## Biaxial strain in the (100) plane as a control on the mean nearest-neighbour distance of W4SeS7 (Cm)

The aim here is to find the biaxial strain in the (100) plane at which W4SeS7 (Cm) attains a mean nearest-neighbour distance of 2.4052 Å, to within 0.0008 Å. The mean nearest-neighbour distance is computed with PET-OMat-S+D3(BJ) in UPET 0.3.1. Calculations are available only at the following settings: -3, -2, -1 and 0 %.

The search opens with a run at 0 %, which gives 2.4170 Å. The current value is too high, and the physics offers a clear guide here: stretching a crystal usually moves its atoms apart. Following this, the search turns to -2 %, where the value is 2.4055 Å. That result is close enough to the target, so no further runs are needed. In total the search took two runs.